Here, 8 films with (100) faces are candidates for a surface energy of 0.5 J/m², with a tolerance of 0.1 J/m². Their surface energies are calculated singly with HSE06, run in VASP, until one fits. Each candidate's mean nearest-neighbour distance is known from earlier work of this kind and is shown in the following table.

```json
[
  {"candidate": "InAlN2(100)", "crystal structure": "Pna2_1", "film": "8.6 Å", "mean nearest-neighbour distance (Å)": 1.89},
  {"candidate": "Al2AsP(100)", "crystal structure": "Pmn2_1", "film": "3.9 Å", "mean nearest-neighbour distance (Å)": 2.32},
  {"candidate": "Ta2ZnO6(100)", "crystal structure": "P4_2/mnm", "film": "9.5 Å", "mean nearest-neighbour distance (Å)": 1.90},
  {"candidate": "TaNO(100)", "crystal structure": "P2_1/c", "film": "9.8 Å", "mean nearest-neighbour distance (Å)": 1.98},
  {"candidate": "SrZnAsF(100)", "crystal structure": "P4/nmm", "film": "6.1 Å", "mean nearest-neighbour distance (Å)": 2.42},
  {"candidate": "CdAg2SiTe4(100)", "crystal structure": "I-42m", "film": "9.4 Å", "mean nearest-neighbour distance (Å)": 2.59},
  {"candidate": "Ga2In3P5(100)", "crystal structure": "I-4m2", "film": "6.0 Å", "mean nearest-neighbour distance (Å)": 2.45},
  {"candidate": "K2S3(100)", "crystal structure": "Cmc2_1", "film": "14.3 Å", "mean nearest-neighbour distance (Å)": 2.50}
]
```

Earlier results for films with (100) faces show that those with a larger mean nearest-neighbour distance mostly have a lower surface energy, and this guides the choice among the candidates.

The search starts with Ga2In3P5(100), which gives 0.8 J/m². Since the value is too high, the next candidate should have a larger mean nearest-neighbour distance. CdAg2SiTe4(100), with 2.59 Å, gives 0.5 J/m². With this value close to 0.5 J/m², the search has found its crystal after two runs.